### Screening of crystals of space group R32 that contain oxygen for a target density

Using the unnamed code and PBEsol, the density of 13 crystals of space group R32 that contain oxygen is calculated one candidate at a time until a value of 5.73 g/cm³ within 0.20 g/cm³ is found. Each candidate is listed below with its known mean atomic mass.

| candidate | mean atomic mass (u) |
|---|---|
| SrHfTi2O6 | 45.78 |
| AlInO3 | 37.96 |
| ZnCd5O6 | 60.29 |
| LaFe2BiO6 | 55.56 |
| YAuO3 | 66.77 |
| MgSc2NbO6 | 30.31 |
| LaAl2BiO6 | 49.78 |
| SrHfFe2O6 | 47.38 |
| BaSc2B2O7 | 30.07 |
| LaTi2PbO6 | 53.78 |
| MnFeC2O6 | 23.08 |
| LaIn2BiO6 | 67.35 |
| LaAl2RuO6 | 38.99 |

Earlier results for crystals of space group R32 that contain oxygen show that those with a higher mean atomic mass mostly have a higher density. For crystals of space group R32 that contain oxygen, this is used to guide the choice.

1. A value of 6.23 g/cm³ is calculated for the first candidate, LaAl2RuO6.
2. With the result too high, AlInO3 is calculated next, as its mean atomic mass of 37.96 u is lower. The value obtained is 5.96 g/cm³.
3. A lower mean atomic mass is sought because the last value is too high. The candidate MgSc2NbO6 (30.31 u) is taken and gives 4.31 g/cm³.

In total, three runs were made. According to the results and the rule of the search, the mean atomic mass of the wanted crystal should lie between 30.31 u and 37.96 u. Since no untried candidate has a value in that range, the search is stopped. The nearest result was that of AlInO3, 5.96 g/cm³.